# Finding the biaxial strain in the (111) plane that gives MnNi2Sn (Heusler) a target volume per atom

Goal: a volume per atom of 13.38 Å³ (tolerance 0.03 Å³) for MnNi2Sn (Heusler), by adjusting the biaxial strain in the (111) plane. Method: PBEsol in GPAW 26.7.0. The available settings are limited to -1.6, -0.8, 0, +0.8 and +1.6 %, and I have no runs at any other value.

The first run, at 0 %, gave 13.23 Å³.

The value so far is too low. Since stretching a crystal usually gives it more volume, I moved to +0.8 %, which gave 13.37 Å³. The result lies within the tolerance of the target, so no further runs are needed.